### Strain along [001] under uniaxial stress required for a target minimum direct gap in Li2Te (antifluorite)

Calculations with GLLB-SC, carried out in GPAW 26.7.0, were used to determine the strain along [001] under uniaxial stress at which the minimum direct gap of Li2Te (antifluorite) equals 5.10 eV within 0.01 eV. The crystal structures were relaxed beforehand with PBEsol. Results exist for the settings -4.5, -3, -1.5 and 0 % only. Intermediate settings were not computed.

Starting at 0 %, the value obtained is 5.22 eV. A value that is too high at the outermost setting leaves only one direction open. This was the outcome of the first run, and the search continued with -1.5 %, which gave 5.16 eV. On a straight line through the last two results, the target lies at approximately -3.0 %. At -3 %, the closest available setting, the value is 5.10 eV. The result is close enough to 5.10 eV, so no further runs are needed. The search took three runs.